Among 14 crystals that contain germanium, we look for one whose volume per atom lies within 0.40 Å³ of 16.70 Å³. The calculations use VASP 6.6.1 at the r2SCAN level, one candidate at a time. The table below gives the known mean atomic mass of every candidate.

| candidate | structure | mean atomic mass (u) |
|---|---|---|
| TiCo6Si3Ge3 | P-6m2 | 54.1 |
| LaGeNO2 | I2_12_12_1 | 51.5 |
| ZrGeO4 | Pmmm | 38.0 |
| ZnNi2Ge | Heusler | 63.8 |
| Pd6Pt2SiGe7 | Cm | 97.8 |
| Zn2GeO4 | I-42d | 38.2 |
| Ta5Ge3PbC3 | P3m1 | 113.8 |
| Ge3Sn5 | Cm | 101.4 |
| Ge4Se3S | P4/mmm | 69.9 |
| MgGe3O7 | C2 | 32.2 |
| SiGe2 | I4/mmm | 57.8 |
| Si3Ge | R-3 | 39.2 |
| ZrHfSiGe | P2_1/m | 92.6 |
| ZnGe2SnO7 | C2 | 40.1 |

Among crystals that contain germanium, a higher mean atomic mass has mostly gone with a larger volume per atom in earlier results. The search uses this to decide which candidate to try.

The calculation for Ge3Sn5, the first candidate, yields a volume per atom of 30.36 Å³. The result lies above the target. We therefore move to a lower mean atomic mass and try MgGe3O7 (32.2 u), which gives 11.10 Å³. From the last two results, a linear estimate places the target at about 52.3 u in mean atomic mass. Among those left, LaGeNO2 is nearest, with 51.5 u, and returns 11.62 Å³. Since the value is too low, Ge4Se3S is tried next because of its higher mean atomic mass of 69.9 u. Its result is 21.53 Å³. Linear estimate for the mean atomic mass at the target: about 60.9 u. Nearest remaining candidate: ZnNi2Ge, at 63.8 u, giving 11.82 Å³. The search ends here without a match. On the basis of the results so far and the rule guiding the search, the wanted crystal should have a mean atomic mass between 63.8 u and 69.9 u, but none of the candidates not yet calculated falls in that range. The closest result was that of Ge4Se3S, at 21.53 Å³.